# HfWO5 (Pm): choice of biaxial strain in the (100) plane for a target in-plane stress

The target is an in-plane stress of −3.223 GPa for HfWO5 (Pm), with a tolerance of 0.300 GPa. The setting varied is biaxial strain in the (100) plane. Each run is a PBE calculation in VASP. No setting other than -1.5, -0.75, +0.75 and +1.5 % is open for a run.

The search starts at −0.75 %. The result there is −1.686 GPa. A value that is too high calls for a change of setting. It is known that more stretching needs more tensile stress. This points to −1.5 %. With −1.5 %, the value is −3.384 GPa. This lies close enough to the target of −3.223 GPa. The search stops after two runs.